## W2MoO9 (Cmmm): finding the strain along [001] under uniaxial stress that gives a chosen volume per atom

For W2MoO9 (Cmmm), the volume per atom depends on the strain along [001] under uniaxial stress. Runs with PET-MAD-S 1.6 in UPET 0.3.1 are used to find where it equals 14.687 Å³, within 0.020 Å³. Runs are possible at -1.6, -0.8, 0, +0.8 and +1.6 % and at no other setting.

Starting at 0 %, we obtain 14.897 Å³. At this stage the value is too high. Because stretching a crystal usually gives it more volume, the search moves to -0.8 %. The result is 14.792 Å³. A linear estimate from the last two runs puts the target near -1.60 %. We run at -1.6 %, the closest available setting, and obtain 14.689 Å³. This meets the target of 14.687 Å³ within the tolerance. The search stops after three runs.